This section searches 9 crystals of space group P-43m for one whose isotopically pure lattice thermal conductivity at 300 K is 103.75 W/(m K), within 4.00 W/(m K). Each candidate is calculated in turn with PBEsol in VASP. The table below collects the Debye temperature of the candidates, as found in earlier calculations.

| candidate | elastic Debye temperature (K) |
|---|---|
| Cd4Te3Se | 165 |
| Al3BAs4 | 423 |
| AlGa3P4 | 451 |
| ZnHg3S4 | 193 |
| B4As3N | 782 |
| AlGa3Sb4 | 261 |
| Si3C5 | 1280 |
| Al3BP4 | 609 |
| AlB3P4 | 832 |

The search is guided by earlier results for crystals of space group P-43m, in which those with a higher Debye temperature mostly also have a higher isotopically pure lattice thermal conductivity at 300 K.

1. Si3C5 is calculated first. Its isotopically pure lattice thermal conductivity at 300 K is 252.16 W/(m K).
2. The result is too high. Turning to a lower Debye temperature, the next candidate is Al3BAs4 (423 K), which gives 61.62 W/(m K).
3. The last two results, joined by a straight line, point to a Debye temperature of about 612 K. Running Al3BP4 (609 K), the nearest remaining, gives 65.28 W/(m K).
4. This is too low, so a crystal with a higher Debye temperature is next: AlB3P4, whose Debye temperature is 832 K. It gives 94.08 W/(m K).

Taken together, the results so far and the rule that guided the search place the Debye temperature of the wanted crystal between 832 K and 1280 K. None of the candidates still untried falls within that interval, so the search ends here after four runs. The closest result was that of AlB3P4, at 94.08 W/(m K).